**Which pressure gives Na2ScBiSb (P4/nmm) the lattice parameter a we want?**

Using PBEsol in SIESTA 5.4.2, I look for the pressure at which the lattice parameter a of Na2ScBiSb (P4/nmm) equals 4.2349 Å, within 0.0030 Å. You can choose among 0, 0.5, 1, 1.5 and 2 GPa, since these are the settings at which runs can be done.

The first calculation is at 0 GPa. It gives 4.2621 Å. The value so far is too high. Since pressure usually shortens the lattice parameters, I know which side to search on, and I try 1 GPa next. It gives 4.2333 Å. That is within the tolerance, which ends the search.